Adjusting strain along the line at right angles to a shortest lattice vector under uniaxial stress to reach a target maximum zone-centre phonon frequency without LO shift for C (single layer)

Using VASP 6.6.1 with PBE, we determined which strain along the line at right angles to a shortest lattice vector under uniaxial stress brings the maximum zone-centre phonon frequency without LO shift of C (single layer) to 1541.4 cm⁻¹, allowing a deviation of 5.0 cm⁻¹. Runs are available at -2, -1, 0, +1 and +2 % and at no other settings.

The initial setting of 0 % results in 1560.3 cm⁻¹.

Since the first value is above the target and its dependence on the setting is not yet known, a second run at +1 % was made. The result is 1542.2 cm⁻¹. With the target of 1541.4 cm⁻¹ now matched within the tolerance, the search ends after two runs.